# A target density of states near the Fermi level among crystals that contain fluorine

We search 13 crystals that contain fluorine for a density of states near the Fermi level of 0.51 states/eV per atom, within 0.02 states/eV per atom, calculating one candidate after another with optB88-vdW as implemented in CP2K.

The volume per atom of every candidate is already known from earlier calculations. The table below collects these values.

```
candidate     structure  volume per atom (Å³)
NbPF              P-6m2                  16.0
InAgNF             P3m1                  18.6
PdF2             rutile                  14.0
Cs2SBrF6          Fm-3m                  20.8
Cs2TeBrF6         Fm-3m                  24.6
AgF           rock salt                  15.4
Rb2TeBrF6         Fm-3m                  23.6
NaHgF2             R-3m                  16.7
Cs2SeBrF6         Fm-3m                  22.1
K2TeBrF6          Fm-3m                  23.4
AuF           rock salt                  15.9
AlAgNF             P3m1                  16.1
Sr2Ti2Sb2OF2     I4/mmm                  20.0
```

The choice is guided by earlier results for crystals that contain fluorine: those whose volume per atom is larger mostly have a density of states near the Fermi level that is lower.

The first candidate is AgF, with a density of states near the Fermi level of 0.61 states/eV per atom.

Too high, so a larger volume per atom is called for. The next choice is NaHgF2, at 16.7 Å³, and it yields 0.23 states/eV per atom.

The last two results, joined by a straight line, suggest a volume per atom of about 15.7 Å³. The closest remaining match is AuF, with 15.9 Å³, giving 0.88 states/eV per atom.

A straight line through the last two results puts the target at a volume per atom of about 16.4 Å³. Of the remaining candidates, AlAgNF (16.1 Å³) comes closest, and it gives 0.50 states/eV per atom.

That settles it: this is the crystal the search set out to find.